Crystals of space group P-3m1: search for a set effective electron mass

This search looked for a crystal among 14 crystals of space group P-3m1 whose effective electron mass came to 0.43 mₑ within 0.01 mₑ, calculating each candidate in turn with PBEsol in SIESTA. Earlier calculations had already given the band gap of every candidate. These values were as follows.

| candidate | band gap (eV) |
|---|---|
| Pb2SeS | 1.130 |
| Cs2InCuCl6 | 1.101 |
| SrAg2Se2 | 0.594 |
| SrAg2Te2 | 0.973 |
| ScAl2InO6 | 2.790 |
| Mg3Te2Se | 0.463 |
| HgPb2SeS2 | 0.341 |
| CaMg2As2 | 1.246 |
| Ba2SnS3 | 1.428 |
| Sr3Hf2SnO9 | 4.194 |
| SnSiO4 | 1.232 |
| Mg2ZnO3 | 3.065 |
| MgPb2SeS2 | 0.379 |
| SrAg2S2 | 0.882 |

Earlier results for crystals of space group P-3m1 had shown that those with a larger band gap mostly had a larger effective electron mass. This guided the choice of candidates.

1. The search started with SrAg2S2, for which the result was 0.15 mₑ.
2. A result that low called for a larger band gap. The next candidate, ScAl2InO6, with a band gap of 2.790 eV, gave 0.43 mₑ.

With this result, the crystal that had been sought was found after two runs.